For AlCuO2 (R-3m), the aim is to find the strain along [0001] under uniaxial stress at which the band gap comes to 2.353 eV, within 0.020 eV, using r2SCAN calculations in VASP 6.6.1. Within this work, runs are possible at -2, -1, 0, +1 and +2 % and at no other settings.

At +2 %, the first run yields 2.028 eV.

Because the opening run already used the outermost setting and came out too low, the search could move in one direction only. The next run used +1 %, with the result 2.137 eV.

A straight line through the last two runs reaches the target at about -1.0 %. The nearest available setting is -1 %, and it gives 2.354 eV.

With this value inside the tolerance, the search is complete after three runs.